The question is which of 9 crystals of space group I-42d that contain arsenic has a transverse speed of sound of 1.869 km/s, within 0.050 km/s. I calculated the transverse speed of sound for one candidate at a time, with PET-OMat-S in UPET 0.3.1. From earlier calculations we have the volume per atom for each candidate:

```
candidate  volume per atom (Å³)
BeSiAs2                   19.37
ZnSiAs2                   22.25
ZnSnAs2                   26.34
ZnGeAs2                   23.55
CdSnAs2                   29.60
MgHfAs2                   27.98
BeGeAs2                   20.32
MgSiAs2                   24.11
In2AsP                    27.99
```

For crystals of space group I-42d that contain arsenic, earlier results link the two properties in opposite directions. Those with a larger volume per atom mostly have a lower transverse speed of sound. I picked candidates on that basis.

MgSiAs2 came first. Its transverse speed of sound is 2.887 km/s.

The value is too high. Next came In2AsP, with a larger volume per atom of 27.99 Å³. That gives 2.412 km/s.

That is too high. So the next candidate has a larger volume per atom: CdSnAs2, at 29.60 Å³. It gives 1.891 km/s.

That matches the target of 1.869 km/s. The search ends with this crystal, after three runs.